Searching among crystals that contain iron for a prescribed net spin moment per atom

Among 12 crystals that contain iron, we look for one whose net spin moment per atom comes to 2.238 μB within 0.080 μB, calculating the net spin moment per atom with PBEsol in VASP for one candidate after another. All structures had first been relaxed with PBE, and the present calculations were carried out on these relaxed structures. The density of states near the Fermi level of each candidate is already known from earlier calculations and is listed in the following table.

```
candidate  structure  DOS within 0.2 eV of the Fermi level (states/eV per atom)
SrFeS2N       P4/mmm                                                       0.79
FeCo7         P4/mmm                                                       1.10
Sc3FeC4         Immm                                                       0.39
FeCo       CsCl type                                                       0.73
MnFeCoNi        Amm2                                                       0.95
FeSb       NiAs type                                                       1.02
K2FeCuBr6     P4/mmm                                                       0.59
FeGe       NiAs type                                                       0.56
ZnFeSn8         C222                                                       0.53
LaFeSO2       P4/mmm                                                       0.57
Fe2Ni5Pt3     P4/mmm                                                       1.16
Fe4Ni           R-3m                                                       1.07
```

In earlier results for crystals that contain iron, the density of states near the Fermi level and the net spin moment per atom have mostly risen together, so that a higher density of states near the Fermi level points to a larger net spin moment per atom. This serves as a guide for the search. Taking Sc3FeC4 as the first candidate, we obtain a net spin moment per atom of 0.068 μB. The value is below the target, and the next candidate is therefore Fe4Ni, whose density of states near the Fermi level of 1.07 states/eV per atom is higher. Its result is 2.174 μB. That agrees with 2.238 μB within the tolerance, so this crystal is the one we were looking for.